Selection of a crystal by longitudinal speed of sound from crystals of two elements

One candidate at a time, MACE-MPA-0 calculations in MACE 0.3.16 give the longitudinal speed of sound of 10 crystals of two elements, until one reaches 7.6 km/s within 0.2 km/s.

The candidates, with their known mean atomic mass:

| candidate | structure | mean atomic mass (u) |
|---|---|---|
| BaB6 | Pm-3m | 28.9 |
| MnFe2 | CdI2 type | 55.5 |
| Si9Ge | R3m | 32.5 |
| Pd4Mo | I4/m | 104.3 |
| Mn2Fe5 | R-3m | 55.6 |
| MoSn2 | P6_222 | 111.1 |
| TiN | NiAs type | 30.9 |
| Fe3As | Cu3Au type | 60.6 |
| Si3P4 | P-43m | 29.7 |
| CuRu3 | P-6m2 | 91.7 |

For crystals of two elements, earlier results show that a higher mean atomic mass mostly goes with a lower longitudinal speed of sound, and the choice of candidates follows this. The search begins with Fe3As, at 4.6 km/s. To raise the result, BaB6 is chosen for its lower mean atomic mass of 28.9 u. It gives 8.7 km/s. A linear estimate from the last two results gives a mean atomic mass of about 37.4 u. The closest remaining candidate, Si9Ge at 32.5 u, yields 7.5 km/s. The result meets the target of 7.6 km/s within tolerance, and the search ends with this crystal after three runs.